The task is to find, among 14 crystals that contain zinc, one whose minimum direct gap is 2.6 eV to within 0.1 eV. Each candidate is calculated in turn with LAK in VASP 6.6.1. Before these calculations, the structures had been relaxed with PBEsol, which is not the method used for the values here. Here are the candidates together with their known mean atomic mass.

| candidate | mean atomic mass (u) |
|---|---|
| ScZn2Te3F (P-6m2) | 83 |
| MgZnTe2 (P-4m2) | 86 |
| K4ZnAs2 (R-3m) | 53 |
| Mg3ZnO4 (Pmmm) | 25 |
| Ba2ZnWO6 (Fm-3m) | 62 |
| ZnGa2O4 (spinel) | 38 |
| Zn2SeS (P3m1) | 60 |
| MgZnO2 (I-42d) | 30 |
| Mg3Zn5SeS7 (P3m1) | 44 |
| ZnSnO3 (C2/m) | 46 |
| MgZnCd3Te5 (R3m) | 106 |
| ZnPbTe2 (P-4m2) | 132 |
| MgZn5Se3S3 (Pm) | 57 |
| CaZn2Sb2 (P-3m1) | 83 |

The search is guided by a trend seen in earlier results for crystals that contain zinc, where a higher mean atomic mass mostly goes with a smaller minimum direct gap.

1. We start with MgZnTe2. Its minimum direct gap is 2.4 eV.
2. Too low. We therefore choose ScZn2Te3F, with a lower mean atomic mass of 83 u, and obtain 1.0 eV.
3. The result for ScZn2Te3F moved away from the target, against the rule of thumb. So mean atomic mass is not all that counts, and we carry on with the search. Since we are below the target, we move to a lower mean atomic mass. The candidate is ZnGa2O4 (38 u), and it gives 3.6 eV.
4. Too high. We therefore choose Zn2SeS, with a higher mean atomic mass of 60 u, and obtain 2.6 eV.

This result agrees with 2.6 eV within the tolerance, and the search ends with this crystal after four runs.